# Dependence of the density of Ti3Ta3Al2C4 (P-3m1) on biaxial strain in the (0001) plane

At which biaxial strain in the (0001) plane does the density of Ti3Ta3Al2C4 (P-3m1) come to 8.27 g/cm³, within 0.03 g/cm³? This is determined from PBE calculations carried out in VASP 6.6.1. Calculations can be carried out only at -1.2, 0, +1.2 and +2.4 %.

A first calculation at +1.2 % gives 8.19 g/cm³. The current value is too low. It is known that stretching a crystal usually lowers its density. The search therefore moves to 0 %, which yields 8.33 g/cm³. The search ends without a suitable setting. Although 8.27 g/cm³ lies between the results for the adjacent settings 0 % and +1.2 %, both fall outside the tolerance. The nearer result is that for 0 %, 8.33 g/cm³, and a straight line between the two reaches the target at about +0.5 %.